The search covers 12 crystals that contain zinc. Its aim is an elastic constant C44 of 8.71 GPa, within 1.00 GPa. Each step is one calculation with SevenNet-0 in SevenNet 0.13.0. The following table shows the formation energy for each candidate. The values come from earlier calculations.

```
candidate          formation energy (eV/atom)
ZnHgTeS (R3m)                          -0.312
Mg2ZnCd2Te5 (R3m)                      -0.649
Zn6As3P (R-3m)                         -0.032
Zn2InAgS4 (I-42m)                      -0.605
ZnAg2GeS4 (I-42m)                      -0.369
MgZnO2 (P-4m2)                         -2.056
MgZnCd2O4 (P-4m2)                      -1.526
Zn3Al (P6_3/mmc)                        0.017
ZnInNiAs (P3m1)                        -0.166
ZnCuSi (P-62m)                          0.046
MgZnCd2O4 (P3m1)                       -1.506
Mg2Zn3Se2S3 (R3m)                      -0.977
```

Among crystals that contain zinc, a higher formation energy mostly goes with a lower elastic constant C44. This rule comes from earlier results. It is used to pick the next candidate. The search starts with MgZnCd2O4 (P3m1). The result is 19.63 GPa. The target is lower. Hence Mg2Zn3Se2S3 is tried, whose formation energy is higher at -0.977 eV/atom. Its value is 20.00 GPa. The step to Mg2Zn3Se2S3 went the wrong way. The rule of thumb does not always hold. The formation energy is one factor among others. Since that is too high, we pick Zn2InAgS4, whose formation energy is higher at -0.605 eV/atom. Its result is 27.87 GPa. The calculation for Zn2InAgS4 did not bring the target closer. Clearly the formation energy does not decide alone. The search continues. Since the value lies above the target, we turn to ZnCuSi, whose formation energy is higher at 0.046 eV/atom. It gives 3.45 GPa. The linear estimate from the last two results is a formation energy of roughly -0.094 eV/atom. Zn6As3P, with -0.032 eV/atom, is the closest of those left, and its result is 15.07 GPa. The target is lower. Hence Zn3Al is tried, whose formation energy is higher at 0.017 eV/atom. Its value is 8.02 GPa. This is the crystal sought. The search stops after six runs.